# Finding the biaxial strain in the (0001) plane that gives GaInSeS (P3m1) its wanted band gap

This search asks at which biaxial strain in the (0001) plane GaInSeS (P3m1) reaches a band gap of 0.44 eV, within 0.04 eV. CP2K with LDA supplies the values. Before these calculations, the crystal structures were relaxed with PBE+D3(BJ). Only the settings -3, -1.5, 0 and +1.5 % are available for a run, and the search stays within them.

Starting at -3 %, we find 0.99 eV. The search starts at the end of the available range, but the value there is too high. As a result, every remaining candidate lies on one side, and 0 % comes next. It yields 0.44 eV. The result falls within the tolerance, which completes the search.